Among 11 crystals of space group I4/mmm, one with a band gap of 3.442 eV, within 0.090 eV, was sought. Candidates were calculated one after another with LDA in Quantum ESPRESSO 7.5.

The table below records the mean nearest-neighbour distance of each candidate, taken from earlier calculations.

```json
[
  {"candidate": "Ba4Hf2TiPbO12", "mean nearest-neighbour distance (Å)": 2.18},
  {"candidate": "La2Zr3Ag2O10", "mean nearest-neighbour distance (Å)": 2.08},
  {"candidate": "HfNb2CN2", "mean nearest-neighbour distance (Å)": 2.20},
  {"candidate": "La2Ti3Ag2O10", "mean nearest-neighbour distance (Å)": 1.98},
  {"candidate": "CaRh2P2", "mean nearest-neighbour distance (Å)": 2.43},
  {"candidate": "HfTi2C3", "mean nearest-neighbour distance (Å)": 2.12},
  {"candidate": "Li2CN2", "mean nearest-neighbour distance (Å)": 1.54},
  {"candidate": "La2Hf3Ag2O10", "mean nearest-neighbour distance (Å)": 2.07},
  {"candidate": "YSc2InN4", "mean nearest-neighbour distance (Å)": 2.28},
  {"candidate": "SnH2", "mean nearest-neighbour distance (Å)": 2.26},
  {"candidate": "Hf2TiC3", "mean nearest-neighbour distance (Å)": 2.19}
]
```

For crystals of space group I4/mmm, earlier results indicated that the band gap was mostly smaller when the mean nearest-neighbour distance was larger. Candidates were picked on that basis.

The first candidate was Ba4Hf2TiPbO12, with a calculated band gap of 2.146 eV. Since the value fell short of the target, La2Ti3Ag2O10 was chosen for its smaller mean nearest-neighbour distance of 1.98 Å. Its result was 1.326 eV. The rule of thumb failed for La2Ti3Ag2O10, whose result lay further from the target. The mean nearest-neighbour distance was therefore not the whole story, and the search proceeded. Since the value fell short of the target, Li2CN2 was chosen for its smaller mean nearest-neighbour distance of 1.54 Å. Its result was 3.436 eV. The match was found here, after three runs.